The question is which of 14 crystals of four elements has a bulk modulus of 96.40 GPa, within 6.00 GPa. We calculate the bulk modulus for one candidate at a time, with MACE-MPA-0+D3(BJ) in MACE.

The table below lists the volume per atom of each candidate, known from earlier calculations.

```
candidate,structure,volume per atom (Å³)
In5SbAs2P2,Imm2,28.56
TaNbAg2O6,R-3,12.31
NaLiIn2Se4,I-4,27.82
ZnCdBi4O12,Pm,14.13
Zr3Hf3Si2O16,F222,10.65
La3YI4O4,I4mm,25.00
NaGeNO,Pca2_1,12.99
Zn3Cd3Se5S,P3m1,25.16
Ba2TiSiO6,Fm-3m,11.83
GePbCO,P3m1,15.74
Li2TiTeO6,R3,10.04
BiSbTe2Se,P2_1/m,31.14
MgZnCd2S4,P3m1,23.07
Li2NbBiO6,R-3,11.61
```

For crystals of four elements, earlier results indicate that the bulk modulus is mostly lower when the volume per atom is larger. The next candidate is chosen with this in mind. We start with Ba2TiSiO6 and obtain a bulk modulus of 194.75 GPa. Too high. The next candidate should have a larger volume per atom, so we take MgZnCd2S4, whose volume per atom is 23.07 Å³. Result: 60.48 GPa. The value falls short of the target. A candidate with a smaller volume per atom is GePbCO (15.74 Å³), and its result is 100.01 GPa. That meets the target of 96.40 GPa, so the search stops with this crystal.